The aim was to find the strain along [010] under uniaxial stress at which the transverse strain of TiWSi2 (Pmc2_1) reached -0.415 %, within 0.040 %. This was answered with PET-OMat-S calculations in UPET. Runs were possible only at the following settings: -1.5, -0.75, +0.75 and +1.5 %.

The run at -0.75 % came first and gave 0.221 %. The next setting, +0.75 %, was chosen on the side indicated by the fact that a crystal that is stretched in one direction usually shrinks across it, as the value so far was too high. It gave -0.200 %. A linear estimate from the last two runs put the target at about +1.52 %. The run was made at +1.5 %, the nearest available, and gave -0.405 %. The value lay within the tolerance, which ended the search.